The question considered here is which biaxial strain in its plane brings the film height of Zr2Hf2Se3S5 (single layer) to 3.318 Å, to within 0.008 Å. It is answered by calculations in UPET with PET-OMAD-S. Runs were possible at -1.5, 0, +1.5 and +3 % only, and the discussion below is confined to these settings.

At +3 %, the initial calculation yields a value of 3.165 Å. An extreme setting was chosen for the first run, and the result falls short of the target. Consequently the search is confined to one side of the range. The next run, at +1.5 %, returns 3.216 Å. Drawing a straight line through the two most recent results, the target would be met at approximately -1.5 %. The calculation is therefore made at -1.5 %, the nearest available setting, and gives 3.316 Å. This lies within the tolerance, and the search therefore ends after three runs.